The task is to find the pressure at which AlGaIn2P4 (R3m) has a volume per atom of 23.56 Å³, to within 0.05 Å³. Each run uses GFN1-xTB in tblite. Runs can only be done at 0, 1, 2 and 3 GPa. Nothing in between is available.

We start at 0 GPa and obtain 23.88 Å³. The value so far is too high. Since pressure lowers the volume per atom, the next run moves to 2 GPa, which gives 23.25 Å³.

The linear estimate from the last two runs puts the target near 1.0 GPa. We run at 1 GPa, the closest setting, and obtain 23.56 Å³. That is close enough to the target of 23.56 Å³, so the search stops here after three runs.